# Selecting from crystals of the CsCl type by density

Among 13 crystals of the CsCl type, the search looks for a density of 6.840 g/cm³, within 0.300 g/cm³. Each candidate is calculated in turn with r2SCAN in the unnamed code. The mean atomic mass of each candidate is already known:

| candidate | mean atomic mass (u) |
|---|---|
| InP | 72.90 |
| HgTe | 164.09 |
| RuSi | 64.58 |
| BiTe | 168.29 |
| TiNi | 53.28 |
| PtGe | 133.86 |
| KBr | 59.50 |
| NaI | 74.95 |
| LaAs | 106.92 |
| PbO | 111.60 |
| LaMg | 81.61 |
| YHg | 144.75 |
| CsI | 129.91 |

Earlier results for crystals of the CsCl type show that those with a higher mean atomic mass mostly have a higher density. This guides the choice here.

RuSi is run first and yields 8.677 g/cm³. Too high. Next comes TiNi, with a lower mean atomic mass of 53.28 u, giving 6.632 g/cm³. This is the crystal that was sought, and the search ends.